Among 16 crystals that contain sulfur, I looked for one with a formation energy of -0.323 eV/atom (within 0.040 eV/atom), calculating candidates one by one with PBE in CP2K.

Each candidate's mean atomic mass, which was available beforehand, is given below.

| candidate | structure | mean atomic mass (u) |
|---|---|---|
| Zr2SO | P-6m2 | 57.6 |
| HfSeSN2 | I-4m2 | 63.5 |
| Cd3Se2S | P-3m1 | 87.9 |
| SnSb2Te2S2 | I-4m2 | 97.4 |
| Mg6Te2SeS3 | P3m1 | 48.0 |
| CdSn4Te2S3 | R3m | 93.9 |
| GaIn2BiS6 | R3 | 70.1 |
| Zn6TeS5 | P3m1 | 56.7 |
| Hg3TeSeS | P3m1 | 140.1 |
| Pd3Bi2S2 | C2/m | 114.5 |
| Cd5SeS4 | C2/m | 76.9 |
| NaInS2 | R-3m | 50.5 |
| LiGaS2 | P3m1 | 35.2 |
| Zn5TeS4 | R3m | 58.3 |
| GaInS3 | R32 | 56.1 |
| ReMoC2S2 | P2/m | 61.7 |

Earlier results for crystals that contain sulfur show that those with a higher mean atomic mass mostly also have a higher formation energy, and this is used to guide the choice of candidates.

1. The calculation for GaIn2BiS6, the first candidate, gives -0.464 eV/atom.
2. That is too low, so the next candidate should have a higher mean atomic mass: Cd3Se2S, at 87.9 u. It gave -0.480 eV/atom.
3. For Cd3Se2S, the outcome departed from the target instead of approaching it, indicating that the mean atomic mass is only a rough guide. Since the result is below the target, I chose a crystal with a higher mean atomic mass, namely SnSb2Te2S2 (97.4 u), which gave -0.048 eV/atom.
4. A linear estimate from the last two results points to a mean atomic mass near 91.4 u. The closest remaining candidate is CdSn4Te2S3, at 93.9 u, which gives -0.356 eV/atom.

This crystal is accordingly the one that was being looked for, and no further candidates need to be examined.